## SnSe2 (CdI2 type): biaxial strain in the (0001) plane required for a target volume per atom

At which biaxial strain in the (0001) plane does the volume per atom of SnSe2 (CdI2 type) come to 26.008 Å³, within 0.030 Å³? This is determined with PBE+D3(BJ) in VASP. The accessible settings are limited to -1.2, 0, +1.2 and +2.4 %.

Starting at -1.2 %, the result is 25.306 Å³.

The result is too low. It is known that stretching a crystal usually gives it more volume, which points to 0 %. The run at 0 % gives 25.590 Å³.

Right direction, but not far enough. The next run, at +2.4 %, gives 25.988 Å³.

The target of 26.008 Å³ is thus met within tolerance, after three runs.